The target is an electronic permittivity of 3.339 for CsCl (CsCl type), within 0.020. The setting to vary is the pressure. Each run uses PBEsol in Quantum ESPRESSO 7.5. The available settings are 0, 1.5, 3, 4.5 and 6 GPa, and no others.

The first run is at 1.5 GPa. It gives 3.127. Too low. One point cannot show the direction. We try 4.5 GPa and get 3.347.

The value lies within the tolerance, so we stop. Interpolation between the runs puts exactly 3.339 at about 4.39 GPa.